# Locating a target minimum direct gap for SiSn3O8 (Cmmm) by scanning the pressure

Using SIESTA 5.4.2 at the LDA level, we search for the pressure that brings the minimum direct gap of SiSn3O8 (Cmmm) to 1.85 eV within 0.04 eV. Within this study, simulations are restricted to 0, 5, 10, 15 and 20 GPa.

Initially, at 0 GPa, the value is 0.99 eV. An initial calculation at the limit of the range gave a value below the target. Only settings in one direction are therefore left, and 10 GPa follows with 1.45 eV. Next comes 20 GPa, the setting closest to the linear estimate of about 18.7 GPa. It gives 1.87 eV. Agreement with the target of 1.85 eV is within the tolerance, which concludes the search after three runs.